Selecting crystals that contain zirconium by their mean nearest-neighbour distance

We looked for a mean nearest-neighbour distance of 2.15 Å, within 0.03 Å, among 13 crystals that contain zirconium. One candidate at a time was calculated with r2SCAN in VASP 6.6.1.

The following table lists the mean atomic mass, which is known for every candidate.

| candidate | structure | mean atomic mass (u) |
|---|---|---|
| ZrSn3S8 | R-3m | 59 |
| ZrNb2N3 | P-3m1 | 53 |
| Zr2WMoN4 | P-6m2 | 65 |
| ZrHf3C4 | R-3m | 84 |
| SrLiZrNbO6 | F-43m | 37 |
| CaLi2ZrAs4 | P4mm | 56 |
| ZrHf2SiO8 | Pm | 50 |
| ZrS | P4/nmm | 62 |
| LaZr3Si4 | Pm | 66 |
| SrZrAl2O6 | R32 | 33 |
| ZrHf | CsCl type | 135 |
| ZrHfGe2O8 | Amm2 | 45 |
| ZrTi2VSi4 | Pmmm | 44 |

Among crystals that contain zirconium, a higher mean atomic mass mostly goes with a larger mean nearest-neighbour distance, according to earlier results. We use this to guide the search. ZrTi2VSi4 was calculated first and gave a mean nearest-neighbour distance of 2.58 Å. The value was too high. The next candidate, SrZrAl2O6, has a lower mean atomic mass of 33 u, and it gave 1.96 Å. From the last two results, a linear estimate puts the target at a mean atomic mass of roughly 36 u. Among those left, SrLiZrNbO6 is nearest with 37 u. It yielded 2.16 Å. It is therefore the crystal that was looked for. The search required three runs.